Screening crystals of three elements by volume per atom

To identify, among 16 crystals of three elements, a crystal with a volume per atom of 14.831 Å³ to within 0.500 Å³, PBEsol calculations in VASP 6.6.1 are carried out for one candidate after another. The table below gives the mean atomic mass of each candidate, which is known in advance.

```
candidate  structure  mean atomic mass (u)
Ga4InSb5         R3m                100.25
Ti2Nb3N5        C2/m                 44.45
Si3Sn2C         Imm2                 55.61
RbCoF3        P4/mmm                 40.28
NbRu6Mo        P-6m2                 99.41
TiAl2Mo         Pmmm                 49.45
ZrCrN2        P4/mmm                 42.81
VSi4C5           R3m                 22.33
HfTaC2          R-3m                 95.87
AlFeRe2         Pmmm                113.81
CdGeN2          P3m1                 53.26
Ti2InC      P6_3/mmc                 55.64
NbNiCu2        F-43m                 69.67
Al7BN8          P3m1                 19.48
BiSbS4         P-6m2                 76.50
CuPO2           P4mm                 31.63
```

Which candidate to try is decided with reference to crystals of three elements, for which earlier work shows that a higher mean atomic mass is mostly accompanied by a larger volume per atom.

The first candidate is BiSbS4, whose volume per atom comes out at 22.426 Å³. The value lies above the target, and CuPO2, whose mean atomic mass of 31.63 u is lower, is tried next. The result is 10.361 Å³. The two most recent results, taken as lying on a straight line, indicate a mean atomic mass of approximately 48.25 u. TiAl2Mo, with 49.45 u, is closest to this and yields 15.245 Å³. The target of 14.831 Å³ is matched to within the tolerance, and the search among the crystals stops here.